## Choosing among crystals of space group R3 that contain oxygen by transverse speed of sound

The task is to find, among 10 crystals of space group R3 that contain oxygen, one with a transverse speed of sound of 3.538 km/s within 0.060 km/s. Candidates are calculated one after another using MACE-MPA-0+D3(BJ) in MACE 0.3.16. Each candidate is listed below together with its mean atomic mass, which is known in advance.

| candidate | mean atomic mass (u) |
|---|---|
| Lu3YO6 | 71.0 |
| GaBi3O6 | 79.3 |
| AlFeBi2O6 | 59.7 |
| LaGaBi2O6 | 72.3 |
| LaSc2GaO6 | 39.5 |
| NaLiTa2O6 | 48.8 |
| ScAlBi2O6 | 58.6 |
| ScGaIn2O6 | 44.0 |
| La2TiBiO6 | 63.1 |
| LuAl2GaO6 | 39.5 |

Previous work on crystals of space group R3 that contain oxygen shows that a higher mean atomic mass mostly comes with a lower transverse speed of sound, which gives us a sensible order in which to try the candidates.

First, ScGaIn2O6 is calculated, giving a transverse speed of sound of 3.365 km/s.

Too low. A lower mean atomic mass should help, so LaSc2GaO6 is next, with a mean atomic mass of 39.5 u. It gives 3.502 km/s.

That matches the target of 3.538 km/s within the tolerance, and the search is complete after two runs.